Goal: among 9 crystals with the zinc-blende structure, find one with a band gap of 1.43 eV, within 0.06 eV. Band gap is calculated one candidate at a time with PBE+SOC in VASP 6.6.1.

Candidates with their known mean atomic mass:

| candidate | mean atomic mass (u) |
|---|---|
| InAs | 94.87 |
| HfC | 95.25 |
| SnC | 65.36 |
| AlP | 28.98 |
| AlSb | 74.37 |
| GaP | 50.35 |
| AlAs | 50.95 |
| BAs | 42.87 |
| GaSb | 95.74 |

Guide for the selection: in earlier results for crystals with the zinc-blende structure, mean atomic masses and band gaps mostly move in opposite directions. Starting point GaP, result 1.55 eV. Result too high. Next candidate AlAs, mean atomic mass 50.95 u, higher than before. Result 1.40 eV. The result is close enough to 1.43 eV, so this crystal is the one. Search finished.